We want the volume per atom of LaYO3 (C2/m) to come to 14.61 Å³, within 0.03 Å³, by changing the biaxial strain in the (001) plane. Calculations with r2SCAN in VASP show when it does. The choice is limited to -3, -2, -1 and 0 %, the only settings at which runs can be made.

The search begins at 0 %, which gives 15.05 Å³.

Because stretching a crystal usually gives it more volume, a value that is too high points to −1 %. That run gives 14.82 Å³.

Draw a straight line through the last two results: it hits the target near −1.9 %. The nearest setting we can use is −2 %, and it gives 14.60 Å³.

This is within the tolerance, so the search stops here.

Here are all the runs from this text, in the order they were carried out.

| strain (%) | volume per atom (Å³) |
|---|---|
| 0 | 15.05 |
| −1 | 14.82 |
| −2 | 14.60 |